Reaching a target volume per atom in PbSe (rock salt) by varying the biaxial strain in the plane normal to [111]

This study searches for the biaxial strain in the plane normal to [111] that brings the volume per atom of PbSe (rock salt) to 28.79 Å³, to within 0.20 Å³, using r2SCAN calculations in the unnamed code. Only the settings -3.89, -0.79, 0, +0.67 and +3.29 % were available for the runs.

The first run, at 0 %, gives 29.48 Å³. At this point the result is too high. It is known that stretching a crystal usually gives it more volume. This points the search toward -0.79 %, where the value is 29.24 Å³. The direction was correct, but the step fell short. Continuing to -3.89 % gives 28.32 Å³. Both neighbouring settings, -3.89 % and -0.79 %, miss the tolerance, although the target of 28.79 Å³ lies between their results. The search therefore reports -0.79 % as the closest, with 29.24 Å³. Interpolating linearly between the two results gives an estimate of about -2.31 %.

Each run mentioned above appears in the table that follows, in the order in which it was performed.

| strain (%) | volume per atom (Å³) |
|---|---|
| 0 | 29.48 |
| -0.79 | 29.24 |
| -3.89 | 28.32 |